At which pressure does the density of GeTe (R3m) reach 6.474 g/cm³, within 0.040 g/cm³? Calculations with r2SCAN in GPAW 26.7.0 answer this. Only the values 0, 1.5, 3, 4.5 and 6 GPa can be sampled in the calculations.

The starting point is 0 GPa. It gives 6.005 g/cm³. The last value was too low. It is known that pressure raises the density. This points to 1.5 GPa as the next setting. The run gave 6.263 g/cm³.

A straight line through the last two runs reaches the target at about 2.7 GPa. The nearest available setting is 3 GPa, which gives 6.471 g/cm³. With 6.471 g/cm³ at 3 GPa, the target of 6.474 g/cm³ is met. In total, three runs were made.